Search among crystals that contain gallium for a set band gap

Using VASP 6.6.1 with r2SCAN, candidates among 9 crystals that contain gallium are calculated one by one until one has a band gap of 1.2 eV, within 0.1 eV. The crystal structures were relaxed beforehand with PBEsol.

Known mean atomic masses of the candidates:

\begin{tabular}{lrr}
\hline
candidate & structure & mean atomic mass (u) \\
\hline
Al4GaInN6 & Cm & 31 \\
Al3Ga4SbAs6 & I-4m2 & 67 \\
Y3GaN4 & P-4m2 & 49 \\
GaHgSe2Br & P2/m & 102 \\
Al2GaInO6 & P-6m2 & 33 \\
GaIn3As4 & Pmm2 & 89 \\
Al2GaP3 & P3m1 & 36 \\
Sr2TaGaO6 & P4/mbm & 52 \\
ScNbAlGaSb2 & Cm & 80 \\
\hline
\end{tabular}

Among crystals that contain gallium, a higher mean atomic mass mostly goes with a smaller band gap, according to earlier results. The choice follows this.

For Al2GaP3, taken first, the band gap is 1.9 eV.

Since the value is too high, a crystal with a higher mean atomic mass is chosen next. This is Sr2TaGaO6, with 52 u, and it gives 2.1 eV.

Contrary to the guide, Sr2TaGaO6 gives a result further from the target. The search goes on with the mean atomic mass as a rough pointer only. To bring the value down, ScNbAlGaSb2 is chosen (mean atomic mass 80 u, higher). Result: 0.0 eV.

Linear estimate: target at a mean atomic mass near 64 u. Of the remaining candidates, Al3Ga4SbAs6 at 67 u comes closest. Result: 1.2 eV.

Match found. The search ends with this crystal.